**Screening indium-doped crystals for a target substitution energy**

The aim is to find, among 13 indium-doped crystals, a crystal whose substitution energy is 3.529 eV to within 0.100 eV. Candidates are calculated one after another using SevenNet-0 in SevenNet 0.13.0. The change in volume per atom of each candidate is known from earlier calculations and is listed below.

| candidate | crystal structure | defect | change in volume (%) |
|---|---|---|---|
| SiC | Imm2 | In-doped, cell of 30 atoms | 3.174 |
| Al3Ga2 | C2/m | In-doped, cell of 30 atoms | 1.960 |
| Ge2SiN4 | Pm | In-doped, cell of 42 atoms | 2.654 |
| CoNiRuGe6 | P3m1 | In-doped, cell of 36 atoms | −0.391 |
| Mg2ZnCdO4 | Cm | In-doped, cell of 32 atoms | 2.597 |
| Ti2GaCuO6 | R3 | In-doped, cell of 40 atoms | 2.509 |
| LaAl3Au | I4mm | In-doped, cell of 25 atoms | 1.434 |
| Mg6AlSn | P-6m2 | In-doped, cell of 24 atoms | 0.783 |
| CoSi | CsCl type | In-doped, cell of 32 atoms | 6.987 |
| NiSi2 | fluorite | In-doped, cell of 24 atoms | 2.579 |
| GeO2 | P4_2/mnm | In-doped, cell of 24 atoms | 5.750 |
| Al10WMo | P312 | In-doped, cell of 36 atoms | 1.111 |
| Ge7C | P3m1 | In-doped, cell of 32 atoms | 1.229 |

Earlier results for indium-doped crystals show that those with a larger change in volume per atom mostly also have a higher substitution energy. This relation guides the choice of the next candidate.

1. In-doped SiC is calculated first. Its substitution energy is 1.356 eV.
2. Since the value falls short of the target, the next candidate has a larger change in volume per atom. This is In-doped CoSi (6.987 %), which yields 3.538 eV.

This candidate satisfies the target within the tolerance, which completes the search after two runs.